We search for the pressure that brings the density of ScCu2 (I4/mmm) to 6.8 g/cm³ within 0.1 g/cm³, using PBEsol in VASP 6.6.1. The setup permits calculations at 0, 5, 10 and 15 GPa and at no other settings.

The first run, at 0 GPa, gives 6.5 g/cm³. The current result is too low, and pressure raises the density. The search therefore tries 10 GPa next and obtains 7.0 g/cm³. A straight line through the last two runs reaches the target at about 6.0 GPa. The nearest available setting is 5 GPa, which gives 6.8 g/cm³. That meets the target of 6.8 g/cm³ within the tolerance, and the search stops.